Search among crystals of space group P6/mmm that contain silicon for a target Young's modulus

This section searches 12 crystals of space group P6/mmm that contain silicon for a Young's modulus of 230.82 GPa, within 7.00 GPa. Each candidate is calculated in turn with PET-OMat-S in UPET.

Earlier calculations give the mean nearest-neighbour distance for every candidate. They are listed below.

```
candidate,mean nearest-neighbour distance (Å)
LaFe3Si2,2.4899
SmNi2Si3,2.5072
Co6MoSi6,2.3581
ZrCo6Si6,2.3722
TaFe6Si6,2.3953
Ni6MoSi6,2.3828
LaNi2Si3,2.5399
MgCo6Si6,2.3595
LaOs3Si2,2.6041
TiFe6Si6,2.3990
NaRu3Si2,2.5622
ThRu3Si2,2.5678
```

For crystals of space group P6/mmm that contain silicon, earlier results link mean nearest-neighbour distance and Young's modulus. A higher value of one mostly comes with a lower value of the other. The choice of candidates follows this.

The first candidate is ZrCo6Si6. Its Young's modulus comes out as 309.41 GPa. This result is too high. A crystal with a larger mean nearest-neighbour distance is therefore next. This is LaFe3Si2, with a mean nearest-neighbour distance of 2.4899 Å. It gives 148.59 GPa. The value is below the target. The next candidate should have a smaller mean nearest-neighbour distance. Ni6MoSi6 has 2.3828 Å, and it gives 262.49 GPa. A straight line through the last two results puts the target at a mean nearest-neighbour distance of about 2.4126 Å. Among the remaining candidates, TiFe6Si6 comes nearest, at 2.3990 Å. It gives 230.81 GPa. The tolerance is met. The search ends after four runs.